The question was which of 9 crystals that contain caesium reaches a transverse speed of sound of 1.247 km/s within 0.040 km/s, and we answered it by calculating one candidate at a time with PET-MAD-S 1.6 in UPET 0.3.1. We already had the mean atomic mass of each candidate, listed here.

| candidate | structure | mean atomic mass (u) |
|---|---|---|
| Cs2AgAsCl6 | P4/mmm | 66.13 |
| Cs2PtClF5 | I4mm | 65.70 |
| Cs2Pd3S4 | Fmmm | 79.26 |
| CsLaZnTe3 | Cmcm | 120.00 |
| CsLuF4 | R-3m | 63.98 |
| Cs2CdPbH6 | Fm-3m | 59.15 |
| CsRbH2 | R-3m | 55.10 |
| CsKMg2F6 | Fm-3m | 33.46 |
| Cs2NaScCl6 | Fm-3m | 54.65 |

Earlier results for crystals that contain caesium show that those with a higher mean atomic mass mostly have a lower transverse speed of sound, which guides the choice among these candidates. We started with Cs2CdPbH6, which gives 1.848 km/s. This is too high, so we turned to a crystal with a higher mean atomic mass: Cs2Pd3S4, whose mean atomic mass is 79.26 u, gives 1.513 km/s. Too high, so a higher mean atomic mass was needed next. CsLaZnTe3, with a mean atomic mass of 120.00 u, yields 1.270 km/s. That is close enough to the target, 1.247 km/s, and the search ends with this crystal after three runs.